# How I picked one of the crystals of space group Pm for its Young's modulus

The question is which of 10 crystals of space group Pm has a Young's modulus of 209 GPa, within 6 GPa. I calculated the Young's modulus one candidate at a time with PET-MAD-S 1.6 in UPET. I collected the volume per atom of the candidates from earlier calculations in this table:

```
candidate,volume per atom (Å³)
Si4GePbN8,11.91
Ga2In2Sb3As,30.28
Ti2Ta2Si3Ge,15.72
Ga4In2As5P,24.19
Si8GeSnC10,11.07
Zr2HfTiSi4,16.82
Zn8TeSe2S5,21.40
HfTi3Si2Ge2,15.97
Al3GaSb3As,27.66
AlInSbP,27.28
```

In earlier results for crystals of space group Pm, the ones with a larger volume per atom mostly had a lower Young's modulus, which is what I used here.

The first candidate is HfTi3Si2Ge2, and its Young's modulus comes out as 202 GPa. The value is too low, so Ti2Ta2Si3Ge is tried next for its smaller volume per atom of 15.72 Å³. It gives 192 GPa. That result for Ti2Ta2Si3Ge goes against the trend, so the volume per atom alone doesn't decide it. I continued from this point. To bring the value up, Si4GePbN8 is chosen for its smaller volume per atom (11.91 Å³). Result: 207 GPa. This is the one, and the search ends here.